The aim is to find the biaxial strain in the (0001) plane at which NbWTeSe3 (P3m1) has an in-plane stress of -4.421 GPa, within 0.500 GPa. Method: PBE+D3(BJ) in GPAW. The search is limited to -3, -1.5, +1.5 and +3 %, as runs at other settings are not possible.

At -1.5 % the result is -2.522 GPa.

The value so far is too high. Since more stretching needs more tensile stress, the next setting is -3 %. It gives -4.265 GPa. Close enough to the target. Search finished after two runs.